**Determination of the strain along [001] under uniaxial stress at which V7Ru (I4/mmm) attains a target density**

Calculations with r2SCAN+rVV10 in the unnamed code were used to establish the strain along [001] under uniaxial stress at which V7Ru (I4/mmm) attained a density of 7.298 g/cm³, with a tolerance of 0.007 g/cm³. The grid of settings comprised -4.5, -3, -1.5 and 0 % only.

At 0 %, the initial calculation yielded 7.277 g/cm³. The result was too low. It is known that stretching a crystal usually lowers its density. The search therefore moved to −3 %, and this run gave 7.349 g/cm³. A straight line through the last two runs reached the target at about −0.9 %. The nearest available setting was −1.5 %, which gave 7.314 g/cm³. No available setting reproduced the target of 7.298 g/cm³ within the tolerance. It lay between the results for the neighbouring settings −1.5 % and 0 %. The better of these was −1.5 %, with 7.314 g/cm³, and a straight line through both results crossed the target at approximately −0.9 %.